# Finding the biaxial strain in the (001) plane that gives W3MoO12 (P4) a target minimum direct gap

At which biaxial strain in the (001) plane does the minimum direct gap of W3MoO12 (P4) reach 2.507 eV, within 0.040 eV? I answer this with HSE06@PBE calculations in GPAW 26.7.0. I used structures that had been relaxed beforehand with PBE. I could only run the calculations at -1.5, -0.75, 0, +0.75 and +1.5 %.

The run at 0 % comes first and gives 2.054 eV.

That is too low, and from one run I cannot tell which way to go, so I make a second run at +0.75 %. It gives 1.823 eV.

The last two runs, joined by a straight line, point to about -1.47 %. I take -1.5 % as the nearest setting and obtain 2.487 eV.

This result is within the tolerance, which ends the search after three runs.